### GeSe (Pnma): locating the number of layers that yields a chosen ionisation energy

Target for this series: an ionisation energy of 4.809 eV for GeSe (Pnma), within 0.005 eV, by adjusting the number of layers. Calculations are done with HSE06@PBE in GPAW. The geometries were not relaxed in these calculations but taken from an earlier relaxation with rev-vdW-DF2. Only the settings 1, 2, 3 and 4 layers were available for the calculations.

Starting at 4 layers, the calculation yielded 4.824 eV. Because the first run was made at the extreme setting and its result was too high, the search can proceed in one direction only. The run at 3 layers followed and gave 4.812 eV. The target is thus met within the tolerance, and the search concludes.